To find the pressure at which Ag (P6_3/mmc) had a basal-plane Drude plasma energy of 9.081 eV, within 0.010 eV, a series of PBEsol calculations was run in VASP. The calculations were restricted to the settings 0, 2.5, 5 and 7.5 GPa, and no other values were accessible.

Starting at 7.5 GPa, the first result was 9.102 eV.

At the outermost setting the value was too high. This left the settings on one side only, and of these 2.5 GPa was taken next. It gave 8.988 eV.

The results at 2.5 GPa and 7.5 GPa bracketed the target, and a run at 5 GPa, between them, gave 9.046 eV.

No setting met the tolerance. The neighbouring settings 5 GPa and 7.5 GPa bracketed the target of 9.081 eV, and the nearer result came from 7.5 GPa, at 9.102 eV. Linear interpolation between them placed the target at about 6.6 GPa.